Selection of a crystal by ionisation energy from films that contain hafnium

Which of 9 films that contain hafnium has an ionisation energy of 5.921 eV, within 0.100 eV? We calculated the ionisation energy with PBEsol in the unnamed plane-wave code, one candidate at a time.

Values of the band gap from earlier calculations are collected for all candidates in the following table.

| candidate | crystal structure | film | band gap (eV) |
|---|---|---|---|
| KLaHf2O6(100) | I-42m | 5.7 Å | 3.7 |
| HfCdO3(11-20) | R3c | 8.3 Å | 2.2 |
| K2HfSb2S6(10-10) | P-3 | 17.6 Å | 1.6 |
| HfSnO4(100) | Cmmm | 13.6 Å | 1.5 |
| ZrHf3O8(100) | Cmmm | 6.8 Å | 4.0 |
| Hf2Ti2TeO7(100) | – | 12 Å, Te at the surface | 0.5 |
| HfTiO4(010) | Pc | 9.9 Å | 3.1 |
| Sr2HfSiO6(110) | Fm-3m | 10.9 Å | 1.4 |
| HfTiCo2Sb2(11-20) | R3m | 8.4 Å | 0.2 |

Earlier results establish a tendency within films that contain hafnium: those with a larger band gap mostly have a higher ionisation energy. The candidates were chosen with this in mind. The first candidate, HfTiO4(010), gives an ionisation energy of 7.301 eV. As the result exceeds the target, we turned to a crystal with a smaller band gap, namely K2HfSb2S6(10-10) (1.6 eV), which yields 4.203 eV. Fitting a straight line to the last two points, the target corresponds to a band gap near 2.4 eV. HfCdO3(11-20), at 2.2 eV, is the nearest candidate left and yields 6.322 eV. With the target set at 5.921 eV, the search did not yield a matching crystal. The rule applied throughout, together with the results obtained, constrains the band gap of the wanted crystal to lie between 1.6 eV and 2.2 eV. None of the candidates not yet examined falls in this window, and the best approximation remains HfCdO3(11-20), with 6.322 eV.